The task is to find which of 9 crystals of space group Pmmm that contain fluorine has a formation energy of -1.57 eV/atom, within 0.09 eV/atom. Single-candidate runs with SevenNet-0 in SevenNet are used.

The candidates and their mean nearest-neighbour distance, taken from earlier calculations:

| candidate | mean nearest-neighbour distance (Å) |
|---|---|
| HfPb3F10 | 2.3411 |
| NaZnHF2 | 2.0495 |
| Ti2INF2 | 2.1603 |
| Sr3HfF10 | 2.3196 |
| Ba3HfF10 | 2.3921 |
| HfSn3F10 | 2.3212 |
| HfGe3F10 | 2.2508 |
| Ti2Pb2P3F3 | 2.3398 |
| Ti2BrNF2 | 2.1213 |

Among crystals of space group Pmmm that contain fluorine, a larger mean nearest-neighbour distance mostly goes with a lower formation energy, according to earlier results. The choice of the next candidate follows this trend. The first candidate is HfPb3F10. Its formation energy comes out as -2.78 eV/atom. This is too low, so a crystal with a smaller mean nearest-neighbour distance is next: Ti2INF2, with a mean nearest-neighbour distance of 2.1603 Å. It gives -2.04 eV/atom. Below target, so the next choice is Ti2BrNF2, with a smaller mean nearest-neighbour distance of 2.1213 Å. It yields -2.20 eV/atom. With Ti2BrNF2 the result moved away from the target. The dependence on mean nearest-neighbour distance is only approximate, and further candidates are tried. Since the result falls short of the target, the search turns to NaZnHF2, whose mean nearest-neighbour distance is smaller, at 2.0495 Å. Its result is -1.57 eV/atom. With a deviation from -1.57 eV/atom inside the tolerance, this crystal is the one sought.